In this example we ask at which biaxial strain in the (0001) plane the volume per atom of Sb2TeSeS (R3m) reaches 26.826 Å³, within 0.030 Å³. We answer the question with calculations using PBE+D3(BJ) in CP2K. Only the settings -2.25, -1.5, -0.75 and 0 % are available for the calculations.

The first run, at -2.25 %, gives 26.436 Å³. The value so far is too low. We know that stretching a crystal usually gives it more volume, so the next setting to try is -1.5 %. It gives 26.635 Å³. Assuming a straight line through the two most recent points, we expect the target at about -0.78 %. The run at -0.75 %, the nearest available setting, gives 26.827 Å³. The result meets the target of 26.826 Å³ within the tolerance, and no further runs are needed.

Each run mentioned in this section appears in the table below, in chronological order.

```
strain (%)  volume per atom (Å³)
-2.25                     26.436
-1.5                      26.635
-0.75                     26.827
```